## Finding the pressure at which PbZrO3 (cubic perovskite) reaches a set volume per atom

Target for PbZrO3 (cubic perovskite): a volume per atom of 14.9 Å³, within 0.1 Å³. I vary the pressure and calculate each setting with CHGNet 0.3.0 in the chgnet package. My calculations are restricted to 0, 4, 8 and 12 GPa, so the answer has to come from those runs.

I start at 12 GPa, which gives 14.0 Å³.

Pressure lowers the volume per atom. With the current value too low, that points me to 8 GPa, and the run there gives 14.3 Å³.

Drawing a straight line through the last two results, I expect the target near 0.0 GPa. I run the closest setting, 0 GPa, and get 14.9 Å³.

That is inside the tolerance, and I need no further runs.

I list the runs above again in the table, in the order in which they were made.

```
pressure (GPa),volume per atom (Å³)
12,14.0
8,14.3
0,14.9
```